## The strain along [0001] under uniaxial stress at which Ge3N4 (P6_3/m) reaches a given density

The question here is what strain along [0001] under uniaxial stress brings the density of Ge3N4 (P6_3/m) to 5.145 g/cm³, within 0.005 g/cm³. Runs with PBE in VASP are used to find it. Calculations exist at -1.6, -0.8, 0, +0.8 and +1.6 %. Settings in between were not run.

A first run is made at 0 %. It gives 5.118 g/cm³. The value so far is too low. Since stretching a crystal usually lowers its density, the next run uses -0.8 %, which gives 5.144 g/cm³. This is within the tolerance, and the search ends after two runs.